We searched 8 crystals that contain bismuth for a band gap of 1.326 eV (within 0.050 eV). The band gap of each candidate was computed in turn with SCAN in GPAW 26.7.0. Structural relaxation was carried out separately, with PBE+D3(BJ), ahead of these calculations.

The table below gives the mean atomic mass of each candidate, which is known beforehand.

```
candidate      structure  mean atomic mass (u)
GaBiCS               R3m                  80.7
TaBiTe4            P-6m2                 150.1
YBiSe2S              R3m                  97.6
ScBi2SbTe6            Cm                 135.0
BiSbTe4            P-6m2                 140.2
Bi2Sb2Te2SeS3         Cm                 109.2
NbBiTe4            P-6m2                 135.4
VBiSe2S2              Pm                  80.3
```

We are guided by earlier results for crystals that contain bismuth, in which a higher mean atomic mass mostly came with a smaller band gap. First in line is Bi2Sb2Te2SeS3. Its band gap is 0.378 eV. Being below the target, this calls for a candidate with a lower mean atomic mass. GaBiCS, at 80.7 u, gives 1.406 eV. Since the value is too high, the next candidate should have a higher mean atomic mass. We chose YBiSe2S, with 97.6 u, and found 1.352 eV. This is within the tolerance of the target value, so this crystal is the one we were looking for, found after three runs.